The task is to find, among 9 crystals of space group P4/nmm that contain fluorine, one with a density of 6.090 g/cm³, to within 0.050 g/cm³. Each candidate is calculated separately with SevenNet-0 in SevenNet 0.13.0. Before the search begins, the mean atomic mass is already available for every candidate, as shown below.

| candidate | mean atomic mass (u) |
|---|---|
| BaZnSbF | 86 |
| PbClF | 87 |
| BaZnNF | 59 |
| ZrNF | 41 |
| BaZnPF | 63 |
| BaZnAsF | 74 |
| BaCdPF | 75 |
| BaCdSbF | 98 |
| SrClF | 47 |

Within crystals of space group P4/nmm that contain fluorine, the density has mostly been higher where the mean atomic mass is higher, according to earlier results. This rule, limited to crystals of space group P4/nmm that contain fluorine, steers the choice of candidates.

The search starts with SrClF, which gives 3.859 g/cm³.

Since the result lies below the target, we turn to a crystal with a higher mean atomic mass. This is BaCdSbF, at 98 u, and it gives 6.087 g/cm³.

This crystal is the one that was looked for, so the search ends here.